Biaxial strain in the (001) plane and the mean nearest-neighbour distance of MgCo2Sn2S2 (C2/m)

At which biaxial strain in the (001) plane does the mean nearest-neighbour distance of MgCo2Sn2S2 (C2/m) reach 2.4003 Å, within 0.0006 Å? This is answered by calculations with PBE in VASP. Runs can be carried out at -4.5, -3, -1.5 and 0 %, and at no other setting.

A first calculation at 0 % gives 2.4098 Å.

The value so far is too high. Since stretching a crystal usually moves its atoms apart, the next setting is -1.5 %, which gives 2.4049 Å.

A linear estimate gives about -2.9 %. The next run uses the nearest available setting, -3 %, and yields 2.4007 Å.

This agrees with the target of 2.4003 Å to within the tolerance, which ends the search after three runs.